# Search among films that contain indium for a specified surface energy

A surface energy of 0.681 J/m², to within 0.040 J/m², is sought among 11 films that contain indium. One candidate at a time is calculated with MACE-MPA-0+D3(BJ) in MACE.

The table below lists the candidates together with their mean nearest-neighbour distance, as obtained in earlier calculations.

```
candidate,crystal structure,film,mean nearest-neighbour distance (Å)
InN(11-20),wurtzite,3.5 Å,2.0824
CuInS2(110),I-42d,5.8 Å,2.2982
AlInO3(10-10),P6_3/mmc,11.3 Å,1.9202
Al4InSb4P(100),I-4,14.4 Å,2.5523
Al3GaIn2N6(10-10),P31m,4.9 Å,1.8959
In2O3(010),Pbcn,11.2 Å,2.1317
MgAlInO4(11-20),R3m,4.9 Å,1.9120
InSe(001),Pnnm,10.3 Å,2.6217
InP(11-20),wurtzite,8.4 Å,2.5247
In6SbAs2P3(10-10),P31m,12.8 Å,2.5769
GaInTeS(100),Pmn2_1,4.1 Å,2.6348
```

In earlier results for films that contain indium, the mean nearest-neighbour distance and the surface energy mostly change in opposite directions: a larger mean nearest-neighbour distance is accompanied by a lower surface energy. The choice of candidates follows this trend. The first candidate is Al3GaIn2N6(10-10), and its surface energy comes out as 2.001 J/m². Too high a value calls for a larger mean nearest-neighbour distance, and GaInTeS(100), with 2.6348 Å, is calculated next, yielding 0.245 J/m². A straight line through the last two results puts the target at a mean nearest-neighbour distance of about 2.4513 Å. Of the candidates left, InP(11-20) comes nearest, at 2.5247 Å. It gives 0.720 J/m². The target, 0.681 J/m², is met by this crystal, which is therefore the one sought.